Which of 14 crystals that contain lead has a maximum atomic spin moment of 4.24 μB, to within 0.20 μB? Calculations with PBE+U in VASP, one candidate at a time, answer this. Earlier calculations give the following volumes per atom for the candidates.

```
candidate	structure	volume per atom (Å³)
TiV4Pb5O15	Cmm2	14.4
GdNiPb	Pnma	21.9
Mn2Si2Pb2O9	C222_1	14.5
Lu3CrPbO8	Cmcm	13.7
GdPdPb2	Cmcm	26.3
LiVPbF6	P-31c	14.6
La3VPbO8	Cmcm	16.4
Mn2Pb3O8	C2	16.1
CrCuPbO4	C2/m	14.1
Co2Ge4Pb3O14	P1	14.1
Ni2Pb3O8	C2	13.1
BaGd2PbO5	P4/mbm	16.8
Cs2Mn3PbF12	R-3m	18.1
Nb2NiPb2O8	P2_1/m	17.0
```

Among crystals that contain lead, a larger volume per atom has mostly gone with a larger maximum atomic spin moment in earlier results. We use this to choose the next candidate.

We start with GdNiPb, which gives 6.93 μB. The result is too high. Choosing a smaller volume per atom, we take Cs2Mn3PbF12, whose volume per atom is 18.1 Å³, and get 4.19 μB. That matches the target of 4.24 μB, and the search stops after two runs.